# Exercise: a search through crystals that contain titanium for a chosen Young's modulus

Here we search for a Young's modulus of 132.84 GPa, within 10.00 GPa, among 14 crystals that contain titanium. Candidates are calculated one at a time with PET-OMat-S in UPET 0.3.1.

For each candidate, the formation energy is known from earlier calculations, as shown in the table.

| candidate | structure | formation energy (eV/atom) |
|---|---|---|
| TiAl2Rh | R-3m | -0.44 |
| TiAlIrRu | P4mm | -0.89 |
| Ti2TaNbAl4Ru8 | I4/mmm | -0.72 |
| HfTi5Cr2N8 | I4/mmm | -1.44 |
| Ti2CuAg | P4mm | -0.09 |
| Zr3TiN4 | Pm-3m | -1.76 |
| TiNi6Si4 | P-6m2 | -0.60 |
| TiVMoN3 | P3m1 | -1.00 |
| ZrTi2CoSi4 | Pm | -0.57 |
| TiAl2Ni | Pmn2_1 | -0.44 |
| NaTiBrN | R3m | -1.03 |
| Ti2NiWSi4 | Pm | -0.39 |
| BaTiCuH6 | F-43m | -0.04 |
| Ti2VC3 | Immm | -0.75 |

Earlier results for crystals that contain titanium show that those with a higher formation energy mostly have a lower Young's modulus. We use this to guide the choice.

Our first run is for Zr3TiN4, which gives 330.42 GPa.

Since we are above the target, we move to a higher formation energy and try TiVMoN3, with a formation energy of -1.00 eV/atom. This gives 304.64 GPa.

Too high. Next is Ti2NiWSi4, whose formation energy is higher, at -0.39 eV/atom. Its result is 158.63 GPa.

That is too high, so the next candidate should have a higher formation energy: Ti2CuAg, with -0.09 eV/atom. It gives 129.66 GPa.

That is close enough to the target of 132.84 GPa, so the search ends with this crystal after four runs.